**Selecting from crystals of space group Cm that contain phosphorus by longitudinal speed of sound**

Problem: which of the 15 crystals of space group Cm that contain phosphorus has a longitudinal speed of sound of 4.4 km/s, to within 0.2 km/s? The longitudinal speed of sound is calculated with PET-MAD-S 1.6 in UPET, one candidate at a time.

Known values of mean atomic mass for the candidates:

| candidate | mean atomic mass (u) |
|---|---|
| Al3Ga3SbAs3P2 | 58 |
| Ga7Sb3P4 | 70 |
| Al2Ga3InP6 | 47 |
| K8Sb5P | 68 |
| Al2In4SbP5 | 66 |
| TaNbAsP | 95 |
| GaIn2Sb2P | 96 |
| AlGa5As3P3 | 58 |
| Ga3SbAsP | 73 |
| GaIn4Sb3P2 | 96 |
| In5As2P3 | 82 |
| AlGa3Bi3P | 112 |
| Al3GaPN3 | 28 |
| In6Sb2As2PN | 94 |
| Al3Ga2InPN5 | 36 |

In earlier results for crystals of space group Cm that contain phosphorus, the mean atomic mass and longitudinal speed of sound mostly move in opposite directions, a higher mean atomic mass going with a lower longitudinal speed of sound. This shapes the choice. The first candidate is GaIn2Sb2P. Its longitudinal speed of sound comes out at 4.0 km/s. The result is too low, so a crystal with a lower mean atomic mass comes next: In6Sb2As2PN, with a mean atomic mass of 94 u. It gives 3.9 km/s. In6Sb2As2PN does not follow the rule of thumb: its result lies further from the target. Other factors besides the mean atomic mass matter, and we continue. Since the value falls short of the target, we choose a lower mean atomic mass: In5As2P3 (82 u), which gives 4.4 km/s. This crystal therefore meets the requirement, which ends the search.